On the pressure required for a given volume per atom of AgCNO (P2_1/m)

I searched for the pressure that gives AgCNO (P2_1/m) a volume per atom of 13.824 Å³, accepting a deviation of 0.200 Å³. All runs used SevenNet-l3i5+D3(BJ) with SevenNet. It should be said that the calculations are restricted to 0, 1.5, 3 and 4.5 GPa.

At 0 GPa, the calculation gives 14.351 Å³. Because pressure lowers the volume per atom, and the current value is too high, the appropriate next step is 1.5 GPa. The run there gives 13.505 Å³. The target of 13.824 Å³ falls between the results obtained at the neighbouring settings 0 GPa and 1.5 GPa. Neither is within the tolerance, so no setting is found. The closest result is the one for 1.5 GPa, namely 13.505 Å³. A linear estimate between the two points gives about 0.9 GPa.